# Matching a target minimum direct gap within crystals of space group P2_1/c that contain nitrogen

The question is which of 12 crystals of space group P2_1/c that contain nitrogen reaches a minimum direct gap of 4.80 eV within 0.10 eV. Each candidate gets its own r2SCAN+D3(BJ) calculation in the unnamed plane-wave code.

For reference, here is the mean nearest-neighbour distance of every candidate from earlier calculations.

```
candidate      mean nearest-neighbour distance (Å)
ZnH10C10Br4N2                               1.3370
H2C5S2N2                                    1.3059
ZnH10C10I4N2                                1.3747
TeH4CN2                                     1.1881
H2C4SN                                      1.2641
H9C12S2NO                                   1.2041
H3C8NOF2                                    1.2208
H4CN2O                                      1.0922
H2SeC4N                                     1.2816
H2C4NO                                      1.2187
H7C11N                                      1.1571
H3C4S3N                                     1.3517
```

For crystals of space group P2_1/c that contain nitrogen, earlier results suggest that the minimum direct gap is mostly smaller when the mean nearest-neighbour distance is larger. I pick the next candidate with this in mind.

I start with ZnH10C10I4N2, which gives 1.39 eV. The value falls short, so the next candidate is H7C11N, with the smaller mean nearest-neighbour distance of 1.1571 Å. I get 2.27 eV. To bring the value up I go to a smaller mean nearest-neighbour distance: H4CN2O at 1.0922 Å gives 5.27 eV. This entry ends the search. Judging by the computed values and the rule I followed, the target crystal would need a mean nearest-neighbour distance from 1.0922 Å to 1.1571 Å. I could not find an untried candidate within those bounds. Of all results, H4CN2O's 5.27 eV was the closest.